Which of 14 crystals of space group P4/mmm has a maximum zone-centre phonon frequency without LO shift of 540.58 cm⁻¹, within 20.00 cm⁻¹? To answer this, I calculated the maximum zone-centre phonon frequency without LO shift of one candidate after another with PBEsol in VASP.

For reference, the candidates and their mean nearest-neighbour distance, known from earlier calculations, are:

```
candidate,mean nearest-neighbour distance (Å)
NbAlIr2,2.63
AlCd7,3.06
KScHf2O6,2.16
TaNbW2,2.78
LiAgSe,2.51
ZnSnSe2,2.81
Cd3SnS4,2.69
FeSi2,2.34
HgPbTe2,3.11
TiIn,2.96
HgSnSe2,2.90
SrCa2AsN,2.59
In4CuAu,2.74
CdSnSe2,2.89
```

In earlier results for crystals of space group P4/mmm, the ones whose mean nearest-neighbour distance is larger mostly have a maximum zone-centre phonon frequency without LO shift that is lower. This trend, which I apply only within crystals of space group P4/mmm, guided the choice. For the first candidate, Cd3SnS4, the calculation gives 257.31 cm⁻¹. The value is below the target. Moving to a smaller mean nearest-neighbour distance, I calculated FeSi2, whose mean nearest-neighbour distance is 2.34 Å, and found 553.77 cm⁻¹. With this result, the crystal meets the target value 540.58 cm⁻¹, and no further candidates were needed.